# Which of the crystals that contain vanadium has the wanted density of states near the Fermi level

Sought is a crystal among 13 crystals that contain vanadium whose density of states near the Fermi level lies within 0.05 states/eV per atom of 0.38 states/eV per atom. Calculations use PBEsol in CP2K, one candidate after another.

Given data: the volume per atom of every candidate, taken from earlier calculations.

```
candidate	structure	volume per atom (Å³)
VNiAs	half-Heusler	14.40
ZrV2	cubic Laves	16.16
V3Ir	Pm-3n	13.27
HfVMo2N4	Pmm2	9.86
TiVC2	P-6m2	11.02
TaVN2	P-6m2	9.57
V2WCN2	Pm	9.83
V3Sb2	R-3m	17.75
VO	Pm-3m	9.75
VSe	NiAs type	17.12
V2AlC	P6_3/mmc	11.74
V4CN3	Cmmm	8.57
V6AlSb	Pm-3	14.20
```

Since earlier results for crystals that contain vanadium mostly pair a larger volume per atom with a higher density of states near the Fermi level, this trend directs the search. For ZrV2, the first candidate, the calculation gives 1.86 states/eV per atom. Above the target: a smaller volume per atom is needed, and TaVN2, at 9.57 Å³, gives 0.10 states/eV per atom. Drawing a straight line through the last two results gives a volume per atom of about 10.62 Å³ for the target. Next, then, is TiVC2 (11.02 Å³), with 0.35 states/eV per atom. That matches the target of 0.38 states/eV per atom, and the search stops after three runs.